We calculate the band gap of ZrSe2 (CdI2 type) with rev-vdW-DF2 in VASP at several values of the number of layers, and stop when it reaches 0.33 eV within 0.01 eV. We restrict the search to 1, 2, 3 and 4 layers, since the setup allows runs at these settings only.

We start at 3 layers and get 0.28 eV. This is too low, and one run does not show which way to go, so we make a second run at 4 layers. It gives 0.26 eV. We moved the wrong way. A run on the other side, at 1 layer, gives 0.43 eV. With the target bracketed by 1 layer and 3 layers, we choose 2 layers next and obtain 0.33 eV. The result matches 0.33 eV within the tolerance, and the search stops after four runs.